At what biaxial strain in the (0001) plane does the mean nearest-neighbour distance of Si3N4 (P31c) reach 1.737 Å, to within 0.001 Å? We answer this with calculations using PET-OMat-S in UPET. Runs are available only at -1, -0.5, 0, +0.5 and +1 %, and no intermediate settings may be used.

We begin at 0 % and obtain 1.740 Å.

So far the value is too high. Since stretching a crystal usually moves its atoms apart, the next setting should lie on the side that corrects this, and we therefore try -1 %, which gives 1.733 Å.

A linear estimate from the last two points puts the target at roughly -0.43 %, so the next run is at -0.5 %, the nearest setting we can use. It yields 1.737 Å.

The result lies within the tolerance, and the search for 1.737 Å is complete after three runs.